Our aim is to find the strain along [100] under uniaxial stress at which Ba3ZrTi2O9 (Amm2) has a mean nearest-neighbour distance of 2.102 Å, within 0.002 Å. To this end we carry out a series of PBE calculations in VASP 6.6.1. We should keep in mind that runs are possible only at -3, -2, -1 and 0 %.

Our first run is made at 0 % and returns 2.135 Å. So far the result is too high. Physics tells us that stretching a crystal usually moves its atoms apart, and following that hint we move to −1 %, where the value comes out at 2.126 Å.

A linear estimate from the last two runs places the target near −3.7 %. The nearest setting we can use is −3 %, and there the calculation gives 2.103 Å. That falls within the tolerance, so no further runs are needed, and the search is complete after three runs.